The lattice parameter a of HfNiSi (half-Heusler) should come to 5.8327 Å, within 0.0050 Å. Calculations in MACE with MACE-MPA-0 show at which share of Si replaced by Ge this happens. Runs are possible only at 0, 25, 50, 75 and 100 %.

The first run, at 25 %, gives 5.7894 Å.
The result falls short of the target. With one run the direction is unknown, so the next run uses 50 %, which gives 5.8121 Å.
A straight line through the last two runs reaches the target near 73 %. The nearest available setting is 75 %, which gives 5.8345 Å.
This meets the target of 5.8327 Å within the tolerance, and the search stops.